The question here is at which share of Mg replaced by Zn the band gap of NaMgAs (P4/nmm) reaches 2.128 eV, within 0.030 eV. We answer it with PBE0@PBE calculations in GPAW. Structural relaxation was done beforehand with PBEsol. We can run the calculation at 0, 25, 50, 75 and 100 %, and at no other setting.

The first run, at 0 %, gives 2.310 eV.

Because the first run already sat at the end of the range and came out too high, every remaining setting lies on one side of it. We therefore continued with 25 % and obtained 2.142 eV.

The search stops at 25 %, where the result of 2.142 eV meets the target. It took two runs in all.